Which thickness of a film with (110) faces gives the wanted surface energy for SnSe (rock salt)

Target: a surface energy of 0.419 J/m² for SnSe (rock salt), within 0.009 J/m². I vary the thickness of a film with (110) faces and calculate with PET-OMAD-S, using UPET. Only 6.3, 10.5, 14.7 and 18.9 Å can be computed, so I stay with those.

First run, at 18.9 Å: 0.398 J/m². I started at one end of the available settings and the value was too low. Every remaining setting lies on one side. With 10.5 Å the value is 0.473 J/m².

The target lies between the results at 10.5 Å and 18.9 Å, so I try 14.7 Å. It gives 0.422 J/m². This result is within the tolerance, so no further runs are needed.